Finding the biaxial strain in the (111) plane that gives BP (zinc blende) a chosen density

What biaxial strain in the (111) plane brings the density of BP (zinc blende) to 3.21 g/cm³? We accept anything within 0.01 g/cm³ and find it with PBE+D3(BJ) calculations in SIESTA. Keep in mind that runs are possible only at -4.5, -3, -1.5 and 0 %, and at no other setting.

We begin at 0 %, which gives 2.96 g/cm³.

The result is too low. It helps to recall that stretching a crystal usually lowers its density. Following that, we try −3 %, which gives 3.13 g/cm³.

A straight line through the two most recent points crosses the target at about −4.4 %. Running at the nearest setting, −4.5 %, gives 3.22 g/cm³.

This result is close enough to the target of 3.21 g/cm³, which ends the search.

The table below lists every run from this section, in the order we ran them.

| strain (%) | density (g/cm³) |
|---|---|
| 0 | 2.96 |
| −3 | 3.13 |
| −4.5 | 3.22 |